Which pressure puts the density of Ge (P6_3/mmc) at 5.528 g/cm³, within 0.020 g/cm³? Calculations with PBEsol in VASP 6.6.1 settle it. Runs are only available at 0, 1.5, 3 and 4.5 GPa.

I started at 4.5 GPa and got 5.613 g/cm³. So far the result is too high. Because pressure raises the density, the setting moves to 1.5 GPa, which gives 5.410 g/cm³.

A linear estimate from the last two runs points to about 3.2 GPa, so I ran the nearest setting, 3 GPa: 5.516 g/cm³. That is close enough, so the search stops after three runs.